### Biaxial strain in the (11-20) plane needed for a chosen mean nearest-neighbour distance in NaRhO2 (R-3m)

Which biaxial strain in the (11-20) plane brings the mean nearest-neighbour distance of NaRhO2 (R-3m) to 2.178 Å? We accept results within 0.001 Å. Each run is done with UPET 0.3.1 at the PET-OMat-S level. Only the settings 0, +1, +2 and +3 % are available for runs.

Run 1 is at 0 % and gives 2.165 Å. The search stands at a value that is too low. It is known that stretching a crystal usually moves its atoms apart. Following that, the next setting is +1 %. It gives 2.169 Å. The last two runs suggest, by a straight line, a setting of about +3.2 %. The closest we can use is +3 %. It gives 2.178 Å. This value is close enough to the target of 2.178 Å. The search took three runs.

The runs above are summed up in the next table. Rows follow the order of the runs.

| strain (%) | mean nearest-neighbour distance (Å) |
|---|---|
| 0 | 2.165 |
| 1 | 2.169 |
| 3 | 2.178 |